Searching crystals of three elements for the desired minimum direct gap

This section follows a search through 15 crystals of three elements for a minimum direct gap of 2.653 eV, with a tolerance of 0.090 eV, where each candidate was calculated in turn with HSE06 in the unnamed code. The geometries were taken from an earlier relaxation with PBE+D3(BJ).

For every candidate, the table below gives the mean atomic mass, which was known beforehand.

```json
[
  {"candidate": "Ga2TeSe", "structure": "R3m", "mean atomic mass (u)": 86.5},
  {"candidate": "PbGeO3", "structure": "Cmcm", "mean atomic mass (u)": 65.6},
  {"candidate": "B4AsN3", "structure": "Pmm2", "mean atomic mass (u)": 20.0},
  {"candidate": "LiAsBr4", "structure": "C2/m", "mean atomic mass (u)": 66.9},
  {"candidate": "AlCuCl4", "structure": "P2/m", "mean atomic mass (u)": 38.7},
  {"candidate": "WSeS", "structure": "P-6m2", "mean atomic mass (u)": 98.3},
  {"candidate": "Sn3Se4S2", "structure": "P-3m1", "mean atomic mass (u)": 81.8},
  {"candidate": "Al2TeSe", "structure": "P-6m2", "mean atomic mass (u)": 65.1},
  {"candidate": "Hf2Se3S", "structure": "P3m1", "mean atomic mass (u)": 104.3},
  {"candidate": "GaTlS2", "structure": "P-6m2", "mean atomic mass (u)": 84.6},
  {"candidate": "GaHgS2", "structure": "P-6m2", "mean atomic mass (u)": 83.6},
  {"candidate": "SnPbO3", "structure": "Cmcm", "mean atomic mass (u)": 74.8},
  {"candidate": "TiBr2F2", "structure": "Cmmm", "mean atomic mass (u)": 49.1},
  {"candidate": "WMoS4", "structure": "C2/m", "mean atomic mass (u)": 68.0},
  {"candidate": "GaInTe2", "structure": "P-6m2", "mean atomic mass (u)": 109.9}
]
```

The choice of candidates was guided by a trend seen earlier for crystals of three elements: where the mean atomic mass is higher, the minimum direct gap is mostly smaller.

The first calculation, for Ga2TeSe, gives a minimum direct gap of 0.977 eV.

Since the result lies below the target, the next candidate has a lower mean atomic mass. It is AlCuCl4, at 38.7 u, and it gives 3.661 eV.

The two most recent results, joined by a straight line, point to a mean atomic mass near 56.7 u, and TiBr2F2, with 49.1 u the closest of those left, gives 1.845 eV.

After three runs, the search closes without finding the crystal. The rule that guided it, applied to the values obtained, calls for a mean atomic mass from 38.7 u to 49.1 u, but no remaining candidate has a mean atomic mass in that range. The closest value came from TiBr2F2, which gave 1.845 eV.